At which share of P replaced by As does AlGa2In2P5 (Cm) reach a lattice parameter c of 9.97 Å, within 0.02 Å? PBEsol calculations in VASP 6.6.1 answer this. The calculations can be run at 0, 40, 60, 80 and 100 % and at no other setting.

At 100 %: 10.11 Å. With the extreme setting the value is too high, which leaves settings on one side only. 60 % comes next and gives 9.97 Å. This is within the tolerance of the target, so the search ends.